The task is to determine the biaxial strain in the (001) plane at which the strain normal to the plane of AlP (zinc blende) reaches 0.5 %, within 0.1 %. This is addressed by calculations with PET-OMat-S in UPET 0.3.1. Only the following settings can be evaluated: -1, -0.5, +0.5 and +1 %.

The starting point is +0.5 %. The result there is -0.5 %. With the result too low, the next setting is chosen on the side indicated by physics: a crystal that is stretched in a plane usually gets thinner across it. The run at -1 % returns 0.9 %. Drawing a straight line through the two most recent results gives an estimate of about -0.57 %. At -0.5 %, the nearest setting available, the value is 0.5 %. This satisfies the tolerance, and the search is concluded.